Question: which of 10 crystals of space group P-6m2 reaches a volume per atom of 15.48 Å³, within 0.50 Å³? I compute candidates one by one using PBE in the unnamed plane-wave code. For guidance, here is the mean atomic mass of each candidate, known beforehand.

```
candidate  mean atomic mass (u)
Be2S                      16.69
Pt                       195.08
Zr5Cl                     81.93
Mg7Te                     37.22
AuBCl                     81.08
Nb2SiO3                   43.65
InMoSe3                   89.54
TiSi5                     31.38
ZrH4                      19.05
LaHfO                    111.13
```

Within crystals of space group P-6m2, earlier results link a higher mean atomic mass to a larger volume per atom in most cases. I let this steer the search.

The first candidate is LaHfO, and its volume per atom comes out as 21.78 Å³. Above the target, so the next candidate should have a lower mean atomic mass. Nb2SiO3, at 43.65 u, gives 20.70 Å³. That is too high, so I turn to a crystal with a lower mean atomic mass: ZrH4, at 19.05 u. It gives 8.03 Å³. From a straight line through the two latest results, the target lies near a mean atomic mass of 33.51 u. TiSi5, with 31.38 u, is closest and gives 14.99 Å³. This crystal meets the target, which ends the search after four runs.